At which strain along [001] under uniaxial stress does the mean nearest-neighbour distance of TiNiSi (half-Heusler) reach 2.3665 Å, within 0.0008 Å? We answer this with LDA calculations in Quantum ESPRESSO. Keep in mind that runs can be done at -1.2, 0, +1.2 and +2.4 % and nowhere in between.

We start at 0 % and get 2.3680 Å.

Because stretching a crystal usually moves its atoms apart, a value that is too high points to -1.2 %. That run gives 2.3642 Å.

The target 2.3665 Å falls between the results of the neighbouring settings -1.2 % and 0 %. Both are outside the tolerance, so no setting succeeds. The nearest is 0 % with 2.3680 Å, and a line through both results crosses the target at roughly -0.5 %.